Of 12 crystals that contain niobium, we looked for one with a transverse speed of sound of 3.158 km/s to within 0.070 km/s, calculating the transverse speed of sound with PET-OMat-S in UPET 0.3.1 for one candidate at a time.

The table below lists the volume per atom of each candidate from earlier calculations.

```
candidate            volume per atom (Å³)
Hf2Nb3C2N3 (C2/m)                    11.6
Nb5CN4 (R-3m)                        11.2
NbCu3Se4 (I-42m)                     22.3
TaNbW2C4 (P2/m)                      10.9
ErNbC2 (R-3m)                        13.1
TiTa2NbO8 (Pmmm)                     11.9
HfNbC2 (P4/mmm)                      11.9
Nb2MnGe (Ama2)                       15.5
HfNbSi2 (R-3m)                       18.1
NbOs2 (cubic Laves)                  16.3
Hf2NbCN2 (P3m1)                      11.7
TaNb5C2N4 (Cm)                       11.9
```

Earlier results for crystals that contain niobium showed that those with a larger volume per atom mostly had a lower transverse speed of sound, and this guided the choice.

1. The search began with HfNbSi2, at 2.293 km/s.
2. Too low: the next choice was Nb2MnGe, whose volume per atom was smaller at 15.5 Å³. The result was 2.977 km/s.
3. Since the result was too low, we chose ErNbC2, with a smaller volume per atom of 13.1 Å³. It gave 4.009 km/s.

The search ended without a match. Going by the results so far and the rule that guided the search, the wanted crystal should have had a volume per atom between 13.1 Å³ and 15.5 Å³, but none of the untried candidates fell in that range. The closest result was that of Nb2MnGe, at 2.977 km/s.